At which thickness of a film with (11-20) faces does the ionisation energy of Li2S (P6_3/mmc) reach 5.394 eV, within 0.020 eV? This is answered by calculations with HSE06@PBE in GPAW 26.7.0. Structural relaxation was not part of these runs. It had been done before, with r2SCAN. Calculations are available only at the following settings: 3.9, 5.8, 7.8 and 9.7 Å.

At 9.7 Å, the starting point, the calculation gives 5.764 eV. The value obtained at the extreme setting used first is too high. This leaves only the settings on one side to be examined, beginning with 5.8 Å, for which the calculation gives 5.738 eV. The change was in the right sense but too small. A run further along, at 3.9 Å, returns 5.389 eV. The deviation from the target is now within the tolerance. The search therefore ends after three runs.